Among 12 crystals that contain oxygen, the aim was to find one with an effective electron mass of 0.26 mₑ within 0.03 mₑ. The effective electron mass was calculated for one candidate at a time with optB88-vdW in SIESTA. Values of the minimum direct gap from earlier calculations are given for all candidates in the table that follows.

```
candidate            minimum direct gap (eV)
LaYO3 (P3m1)                            4.40
TiHgCO (P3m1)                           1.98
KSrZrNbO6 (F-43m)                       2.24
Mg4SiPbO8 (F-43m)                       1.48
Zn2CdSnO4 (Pm)                          1.45
CaZnO2 (P-4m2)                          1.83
LiScO2 (P4_12_12)                       4.30
Sr2TiSnO6 (I4/m)                        2.64
BaCa2Sn3O9 (P4/mmm)                     1.34
MgGeO3 (C2/c)                           2.88
LuAlGa2O6 (R3)                          2.91
CaO2 (I4/mmm)                           2.72
```

Earlier results for crystals that contain oxygen had shown a tendency for those with a larger minimum direct gap to have a larger effective electron mass as well, and the search made use of this. For BaCa2Sn3O9, the first crystal calculated, the result was 0.15 mₑ. Since the value fell short of the target, the next candidate had a larger minimum direct gap. This was Mg4SiPbO8 (1.48 eV), which gave 0.22 mₑ. The result was too low, so a crystal with a larger minimum direct gap was chosen next: CaZnO2, with a minimum direct gap of 1.83 eV. It gave 0.26 mₑ. This matched the target of 0.26 mₑ within the tolerance, so this crystal was the one being looked for.